For 14 films with (110) faces, the ionisation energy is calculated successively with PBE in CP2K until one is found with a value of 5.844 eV, within 0.100 eV. The crystal structures used in these calculations had previously been relaxed with PBEsol. Previous calculations have established the band gap of each candidate, and these values are summarized in the table.

\begin{tabular}{lrrr}
\hline
candidate & crystal structure & film & band gap (eV) \\
\hline
Pb5TeS4(110) & I4/m & 13.4 Å & 0.82 \\
InCuSe2(110) & I-42d & 6.1 Å & 0.67 \\
Mg3Zn2O5(110) & I4/mmm & 6.4 Å & 2.15 \\
YSc3InN5(110) & I4mm & 6.9 Å & 0.89 \\
ScTaO4(110) & I4\_1md & 4.8 Å & 4.36 \\
Sc3AlInN5(110) & I4mm & 8.9 Å & 0.86 \\
HfSiO4(110) & F-43m & 8.7 Å & 0.78 \\
ZrHfO4(110) & I4\_1/a & 7.1 Å & 3.62 \\
Ga5In2N7(110) & – & 11 Å, In at the surface & 0.27 \\
MgO(110) & – & 10 Å, Mg at the surface & 2.03 \\
Mg4ZnO5(110) & C2/m & 5.6 Å & 1.30 \\
Ti2N2O(110) & Cmc2\_1 & 10.3 Å & 2.10 \\
TiPtGe(110) & half-Heusler & 12.5 Å & 0.16 \\
SiS2(110) & I-42d & 7.8 Å & 2.32 \\
\hline
\end{tabular}

Among films with (110) faces, previous calculations indicate that a larger band gap generally accompanies a higher ionisation energy. The search is directed accordingly.

The first candidate is Ti2N2O(110), and its ionisation energy comes out at 4.670 eV. This result is too low, so a crystal with a larger band gap is taken next: ZrHfO4(110), whose band gap is 3.62 eV. It gives 5.869 eV. With this value the search is complete, as this crystal meets the requirement.